Adjusting biaxial strain in the (001) plane to reach a target density for SbSeI (Pnma)

Using VASP with r2SCAN+D3(BJ), we determined which biaxial strain in the (001) plane brings the density of SbSeI (Pnma) to 5.609 g/cm³, allowing a deviation of 0.007 g/cm³. Runs are available at 0, +0.75, +1.5 and +2.25 % and at no other settings.

We began at 0 %, which yields 5.653 g/cm³.

The current value is too high. As stretching a crystal usually lowers its density, the appropriate next setting is +0.75 %, and this yields 5.606 g/cm³. As this falls within the tolerance, the search stops, having taken two runs in total.